The objective was a minimum direct gap of 1.75 eV, within 0.10 eV, from one of 11 crystals of space group Pm. Candidates were calculated one after another in VASP with revTPSS. Structural relaxation had been done separately, with PBEsol.

The table below gives the known mean atomic mass for every candidate.

```
candidate      mean atomic mass (u)
HfWO5                         63.19
Zr3HfO8                       48.35
AlGaIn2As4                    78.25
ScAlIn2N4                     44.70
YAlGa2N4                      38.92
Pb4Te3S                      155.46
BaPbC2S2N2Cl2                 53.16
ScAl2GaN4                     28.08
AlGaIn2N4                     47.80
SiGeSnN4                      39.35
BaSrTi2O6                     41.67
```

Among crystals of space group Pm, earlier data showed mean atomic mass and minimum direct gap mostly moving in opposite directions: a higher mean atomic mass usually meant a smaller minimum direct gap. Candidates were picked accordingly.

The search started with Pb4Te3S, which gave 0.48 eV.

To bring the value up, a lower mean atomic mass was needed. AlGaIn2As4, at 78.25 u, was calculated and returned 0.45 eV.

AlGaIn2As4 did not follow the rule of thumb: its result moved away from the target. The mean atomic mass alone was therefore not decisive, and further candidates were calculated. Since the value fell short of the target, ScAlIn2N4 was chosen for its lower mean atomic mass of 44.70 u. The result was 0.88 eV.

With the result too low, the search moved to a lower mean atomic mass: ScAl2GaN4 (28.08 u), which gave 3.17 eV.

A straight line through the last two results put the target at a mean atomic mass of about 38.39 u. Of the remaining candidates, YAlGa2N4 came nearest (38.92 u) and gave 1.79 eV.

This crystal fulfilled the target, 1.75 eV, and the search ended after five runs.